The question is which strain along [11-20] under uniaxial stress gives VSiC2 (P3m1) a uniaxial stress of 2.232 GPa, with a tolerance of 0.200 GPa. Runs with MACE-MPA-0 in MACE settle it. We can run the calculation only at -1, -0.5, +0.5 and +1 %.

We begin at −0.5 % and obtain −1.148 GPa.

So far the value is too low. Given that more stretching needs more tensile stress, the search turns to +1 %, where the calculation yields 2.314 GPa. With this value inside the tolerance, the search stops. It takes two runs in all.